To find a crystal with a minimum direct gap of 3.70 eV, within 0.20 eV, among 10 crystals of space group Ima2 that contain oxygen, we calculate the minimum direct gap of the candidates one by one, with PBEsol in VASP. The mean atomic mass is already known for each candidate, as listed below.

```
candidate  mean atomic mass (u)
NbAgSO2                      53
TiSiO4                       23
MgZn2HgO4                    52
GaBSeO2                      38
GeO2                         35
MgZn2CdO4                    41
SiO2                         20
Sr2In2O5                     54
GaBSO2                       29
CO2                          15
```

Among crystals of space group Ima2 that contain oxygen, a higher mean atomic mass has mostly gone with a smaller minimum direct gap in earlier results. We use this to decide which candidate to try. For NbAgSO2, the first candidate, the minimum direct gap is 1.07 eV. We are below the target, so we move to a lower mean atomic mass and take GaBSeO2 (38 u). The result is 1.64 eV. Too low. The next candidate, TiSiO4, has a lower mean atomic mass of 23 u and gives 3.74 eV. The search is complete after three runs, since this crystal meets the requirement.